Selecting a crystal by Debye temperature among crystals with the half-Heusler structure

We seek, among 8 crystals with the half-Heusler structure, one whose Debye temperature is 349 K within 5 K, calculating the Debye temperature of one candidate at a time with PET-OMAD-S in UPET 0.3.1. The table lists the mean nearest-neighbour distance of each candidate as obtained in earlier calculations.

| candidate | mean nearest-neighbour distance (Å) |
|---|---|
| ScCuSn | 2.66 |
| HfPdPb | 2.76 |
| MgNiSb | 2.60 |
| MgPtSb | 2.72 |
| ScAuGe | 2.68 |
| TiNiSn | 2.54 |
| LiCdN | 2.30 |
| MgPdSb | 2.71 |

Earlier results for crystals with the half-Heusler structure show that those with a larger mean nearest-neighbour distance mostly have a lower Debye temperature. This guides the choice among the candidates.

Starting with MgPtSb, the Debye temperature comes out as 237 K. The result falls short of the target. Next: MgNiSb, whose mean nearest-neighbour distance is smaller (2.60 Å). Result: 348 K. The result matches the target 349 K, so this is the crystal looked for. The search stops after two runs.